Finding the pressure that gives HfRh3 (Cu3Au type) a chosen volume per atom

This search asks which pressure gives HfRh3 (Cu3Au type) a volume per atom of 15.27 Å³, with a tolerance of 0.06 Å³. The answer comes from a series of calculations with PET-OMat-S in UPET 0.3.1. Only 0, 5, 10, 15 and 20 GPa are available as settings for the runs, and any answer must be chosen from among them.

We begin with a first run at 5 GPa, which gives 14.94 Å³. Because the current value is too low, we need to push it the other way. Here a basic physical fact helps: pressure lowers the volume per atom. Following it, we choose 0 GPa and obtain 15.27 Å³. This is close enough to 15.27 Å³ to count as a match, so no further runs are needed. In total we made two runs.